### Tuning the ionisation energy of GeS (single layer) by biaxial strain in its plane

We seek the biaxial strain in its plane for which the ionisation energy of GeS (single layer) equals 4.373 eV within 0.030 eV. The calculations are done with PBEsol using Quantum ESPRESSO 7.5. Only the settings -1.2, 0, +1.2 and +2.4 % were available for the runs.

At 0 %, the calculation yields 4.584 eV. The value is too high. A single run cannot show the trend, so we also run at +2.4 %. That gives 4.951 eV. A straight line through the last two runs reaches the target at about -1.4 %. The nearest available setting is -1.2 %. It gives 4.379 eV. This value meets the target of 4.373 eV within the tolerance. The search is complete.